The task is to find the biaxial strain in the (110) plane at which InAs (zinc blende) has a mean nearest-neighbour distance of 2.6286 Å, within 0.0010 Å. The runs use r2SCAN in the unnamed code. Only the following settings are available: -1.5, -1, -0.5 and 0 %.

First run: 0 %, giving 2.6450 Å. Because stretching a crystal usually moves its atoms apart and the current value is too high, the next setting to try is -0.5 %. This yields 2.6367 Å.

The last two runs define a straight line. It hits the target near -0.99 %. The run at -1 %, the nearest setting, gives 2.6288 Å. The tolerance is met. The search stops here.